Matching a set density within a group of crystals of space group Imm2 that contain arsenic

Calculations with PBEsol in GPAW search 10 crystals of space group Imm2 that contain arsenic for a density of 6.8 g/cm³, within 0.1 g/cm³. One candidate is calculated at a time. Each candidate's mean atomic mass is known beforehand, as listed below.

| candidate | mean atomic mass (u) |
|---|---|
| Al3SbAs2 | 58.8 |
| Ba4Cu4SbAsP2 | 88.5 |
| B3SbAsP | 43.3 |
| AlB2As3 | 45.6 |
| In3SbAsP | 95.4 |
| Ga2InAsP2 | 65.2 |
| Al4GaAs5 | 55.2 |
| Ga3Bi2As | 117.0 |
| GaIn2As3 | 87.4 |
| Al2GaAs3 | 58.1 |

For crystals of space group Imm2 that contain arsenic, earlier results link a higher mean atomic mass with a higher density in most cases. The choice of the next candidate followed this rule. The search begins with Ba4Cu4SbAsP2, which gives 6.0 g/cm³. The value is too low. The search moves to a higher mean atomic mass. Ga3Bi2As, with 117.0 u, gives 6.8 g/cm³. The crystal meets the condition. The search took two runs.